Which strain along [11-20] under uniaxial stress gives GaN (wurtzite) a maximum zone-centre phonon frequency without LO shift of 654.3 cm⁻¹, within 0.5 cm⁻¹? We answer this with PBE calculations in VASP. We restrict the search to -1.2, 0, +1.2 and +2.4 %, since these are the only settings at which a run is possible.

Our first setting is +1.2 %. It gives 650.8 cm⁻¹. That is too low, and one run does not show which way to go, so we try -1.2 %. It gives 657.3 cm⁻¹. If we draw a straight line through the last two results, it hits the target near -0.1 %. At 0 %, the nearest setting, we obtain 654.0 cm⁻¹. We are now within the tolerance, so no further run is needed. The search takes three runs in total.